Calculations with r2SCAN in the unnamed plane-wave code, carried out for one candidate at a time, are used to find which of 12 crystals that contain copper has a formation energy of −0.70 eV/atom within 0.03 eV/atom. From earlier calculations, the candidates have the following values of mean nearest-neighbour distance.

```
candidate   structure  mean nearest-neighbour distance (Å)
ZrCuGe2        P4/nmm                               2.6012
ZrCuN2           P3m1                               2.0154
ThCuAgS3         Cmcm                               2.4944
Cu3Pt           P-6m2                               2.5462
Cu2AgRu        P4/mmm                               2.6197
FeCuSi4          R-3m                               2.2876
TiCuAg           P3m1                               2.6883
Al3NiCuPt        Amm2                               2.5050
TiCu4Ir         F-43m                               2.4971
Cu3Au      Cu3Au type                               2.6400
NiCu2Ag        P4/mmm                               2.5961
TiCu4Ag         F-43m                               2.5457
```

The choice of candidates rests on a trend seen in earlier results for crystals that contain copper, where a larger mean nearest-neighbour distance mostly comes with a higher formation energy. Calculated first, Cu2AgRu has a formation energy of 0.32 eV/atom. The value lies above the target. The search therefore moves to ZrCuN2, with a smaller mean nearest-neighbour distance of 2.0154 Å, and obtains −0.69 eV/atom. With its result inside the tolerance, this crystal is the one sought, and no further candidates are examined.